### Search over strain along [11-20] under uniaxial stress for a target volume per atom of NiSnAs2 (R3m)

Calculations with PBE in VASP were used to find at which strain along [11-20] under uniaxial stress the volume per atom of NiSnAs2 (R3m) came to 23.39 Å³, within 0.01 Å³. No runs were possible at settings other than -2, -1, 0, +1 and +2 %.

The starting point was +1 %, where the value came out as 23.55 Å³. At this point the result was too high. It is known that stretching a crystal usually gives it more volume, so the search moved to -1 %. This gave 23.45 Å³. From the last two runs, a linear estimate placed the target near -2.2 %. The closest setting that could be used was -2 %, where the value was 23.39 Å³. The result matched the target of 23.39 Å³ within the tolerance, and no further runs were made.